Calculations with r2SCAN in the unnamed plane-wave code are used to search 10 crystals that contain indium. The target is a band gap of 1.42 eV, with a tolerance of 0.08 eV. One candidate is calculated at a time.

The table below gives the formation energy of each candidate, taken from earlier calculations.

```
candidate  structure  formation energy (eV/atom)
La2ScInO6        R-3                     -3.2911
YSc2In3N6       I4mm                     -0.9791
ZnIn2SiO6     P4/mmm                     -1.4773
GaIn2AsN2       Imm2                     -0.1829
InCuSn2        P-6m2                      0.2004
Ba3In2O6      I4/mmm                     -2.4136
MgHfIn2O6      P-3m1                     -2.4316
Al3GaInP5        R3m                     -0.6064
In3Ni2Ag        Cmmm                     -0.1311
InAlN2        P4/mmm                     -0.3854
```

Earlier results suggest a rule that holds for crystals that contain indium. Where the formation energy is higher, the band gap is mostly smaller. We follow this rule in choosing candidates.

1. The starting candidate is MgHfIn2O6. The value obtained is 1.94 eV.
2. This is too high. The next candidate should have a higher formation energy. We take Ba3In2O6, with a formation energy of -2.4136 eV/atom. It gives 1.38 eV.

This crystal meets the requirement, and the search ends.